We search 9 films with (001) faces that contain oxygen for an electron affinity of 3.0 eV within 0.1 eV. The electron affinity of each candidate is calculated separately with RPBE in SIESTA. The crystal structures had been relaxed beforehand with a different method, PBEsol.

Previous calculations give the band gap of all candidates. They are shown in the following table.

| candidate | crystal structure | film | band gap (eV) |
|---|---|---|---|
| GeSnO4(001) | P2_1/c | 7.4 Å | 0.93 |
| KBrO4(001) | I4_1/a | 9.8 Å | 3.28 |
| YNbO4(001) | P2/c | 7.9 Å | 3.55 |
| HfO2(001) | rutile | 6.4 Å | 4.36 |
| ZrO2(001) | P2_1/c | 10.4 Å | 3.60 |
| Mg4ZnO5(001) | Immm | 14.9 Å | 2.01 |
| ZrHfO4(001) | P2/c | 7.9 Å | 3.44 |
| LiAlO2(001) | P4_12_12 | 11.0 Å | 4.02 |
| Al4SiO8(001) | C2/m | 7.4 Å | 2.51 |

The choice of candidates is guided by earlier results for films with (001) faces that contain oxygen. In these, the electron affinity is mostly smaller when the band gap is larger. Candidate 1 is GeSnO4(001). Its electron affinity is 6.1 eV. Since the value is too high, KBrO4(001) is taken next for its larger band gap of 3.28 eV. The result is 3.9 eV. A straight line through the last two results puts the target at a band gap of about 4.24 eV. Of the remaining candidates, HfO2(001) comes nearest, with 4.36 eV. It gives 1.7 eV. A linear estimate from the last two results places the target near a band gap of 3.72 eV. The closest remaining candidate is ZrO2(001), at 3.60 eV, which gives 3.0 eV. The result agrees with the target of 3.0 eV within the tolerance. This crystal is the one looked for.